### Search over pressure for a wanted mean nearest-neighbour distance of GeSb2Te4 (I-4m2)

For GeSb2Te4 (I-4m2), the pressure was sought at which the mean nearest-neighbour distance equalled 2.9459 Å to within 0.0020 Å. The runs used PBEsol in VASP. The workflow allowed runs at 0, 0.5, 1 and 2 GPa and at no other settings.

The search began at 0 GPa, which gave 2.9683 Å. The run left the value too high. As pressure usually brings the atoms closer together, the setting was moved to 1 GPa, and the result was 2.9465 Å. This met the tolerance, and no further runs were needed. In total, two runs were made.